Using Quantum ESPRESSO with PBEsol, the maximum gap near the Fermi level was computed candidate by candidate to find which of 16 gallium-doped crystals comes to 1.70 eV within 0.10 eV. Each candidate's distance to the site's neighbours has been obtained in earlier calculations. The values are summarised in the following table.

| candidate | crystal structure | defect | mean distance to neighbours (Å) |
|---|---|---|---|
| AlP | zinc blende | Ga-doped, cell of 32 atoms | 2.364 |
| Si | diamond | Ga-doped, cell of 54 atoms | 2.374 |
| Si2PbC3 | P3m1 | Ga-doped, cell of 36 atoms | 2.068 |
| SiGeO4 | P-42_1m | Ga-doped, cell of 24 atoms | 1.938 |
| ZnSiO3 | R32 | Ga-doped, cell of 40 atoms | 1.989 |
| ZnSiN2 | R-3m | Ga-doped, cell of 28 atoms | 2.195 |
| ScN | P6_3/mmc | Ga-doped, cell of 32 atoms | 2.136 |
| ZnCdSn2O6 | R3 | Ga-doped, cell of 40 atoms | 2.031 |
| Na2GeO3 | Cmc2_1 | Ga-doped, cell of 36 atoms | 1.847 |
| SiC | P6_3mc | Ga-doped, cell of 48 atoms | 1.992 |
| Y3Sc3InN7 | R3m | Ga-doped, cell of 42 atoms | 2.290 |
| In2CdO4 | spinel | Ga-doped, cell of 28 atoms | 1.946 |
| ZnSnO3 | R-3 | Ga-doped, cell of 40 atoms | 2.059 |
| LaNbSi2O8 | I-4m2 | Ga-doped, cell of 48 atoms | 1.819 |
| Si5Ge3 | P-43m | Ga-doped, cell of 32 atoms | 2.413 |
| HfTiSi2C4 | P3m1 | Ga-doped, cell of 32 atoms | 2.065 |

Earlier results for gallium-doped crystals show that those with a larger distance to the site's neighbours mostly have a smaller maximum gap near the Fermi level. This trend guided the choice of candidates.

1. The first candidate is Ga-doped ZnSnO3, with a calculated maximum gap near the Fermi level of 1.24 eV.
2. Since the value falls short, a candidate with a smaller distance to the site's neighbours comes next. That is Ga-doped ZnSiO3 (1.989 Å), which gives 3.11 eV.
3. The linear estimate based on the last two results is a distance to the site's neighbours of about 2.042 Å. Of the candidates not yet calculated, Ga-doped ZnCdSn2O6 (2.031 Å) lies nearest and yields 1.35 eV.
4. A linear estimate from the last two results places the target near a distance to the site's neighbours of 2.023 Å, so Ga-doped SiC, at 1.992 Å the closest among those left, is calculated next. It yields 1.68 eV.

This matches 1.70 eV within the tolerance, and the search ends with this crystal.